In this part we want to find the biaxial strain in the (0001) plane at which the band gap of Cd2SeS (P3m1) reaches 0.98 eV, within 0.01 eV. To answer this we ran calculations with r2SCAN in GPAW 26.7.0. The structures we used were relaxed beforehand with a different method, PBE. The calculations could be done at -3.6, -2.4, -1.2 and 0 % only.

The first run, at 0 %, gives 1.11 eV.

The value from the first run, at the extreme setting, was too high. With only one direction left to go, we moved on to -1.2 %. This run gave 1.09 eV.

The direction was right but the step too short. At -2.4 %, further along, the result is 1.04 eV.

From a straight line through the last two runs we expect the target at about -3.8 %. The nearest setting is -3.6 %, giving 0.98 eV.

That is within the tolerance, so the search stops here.